Choosing the share of Co replaced by Ir that gives GaCo (CsCl type) a target volume per atom

The task: find the share of Co replaced by Ir at which GaCo (CsCl type) has a volume per atom of 12.6 Å³, give or take 0.1 Å³. Each trial is a PBEsol calculation run in VASP. Keep in mind that results can be obtained for 0, 25, 50, 75 and 100 % only, so those are the settings we can check.

We start at 75 %. The result is 13.3 Å³. Too high so far. To see which way the value moves, we make a second run at 50 %, which gives 12.8 Å³. The direction was right, so we continue further, to 25 %. The result is 12.2 Å³. Settings 25 % and 50 % sit next to each other and bracket the target of 12.6 Å³, but both results fall outside the tolerance. So there is no setting to report, only the closest one, 50 %, which gives 12.8 Å³. Interpolating linearly between the two gives an estimate of about 42 %.